Selecting a crystal with a prescribed formation energy from crystals of space group R3c

Which of 9 crystals of space group R3c has a formation energy of -3.48 eV/atom, within 0.10 eV/atom? The formation energy is calculated with r2SCAN in the unnamed plane-wave code for one candidate at a time. For each candidate, the volume per atom is known from earlier calculations and is given below.

```
candidate  volume per atom (Å³)
ScAlO3                    9.757
Ag3PO4                   13.663
LuGaO3                   11.156
AlInC3N6                 12.269
LiNbO3                   10.581
SrHgBr3                  35.841
ScInC3N6                 13.812
InBiC3N6                 15.797
NaNbO3                   11.970
```

Within crystals of space group R3c, earlier results link a larger volume per atom to a higher formation energy in most cases. The candidates are chosen accordingly. The calculation for Ag3PO4, taken first, yields -1.22 eV/atom. To bring the value down, the next candidate is ScAlO3, with a smaller volume per atom of 9.757 Å³. Its result is -3.54 eV/atom. The crystal therefore meets the requirement, and no further candidate is examined.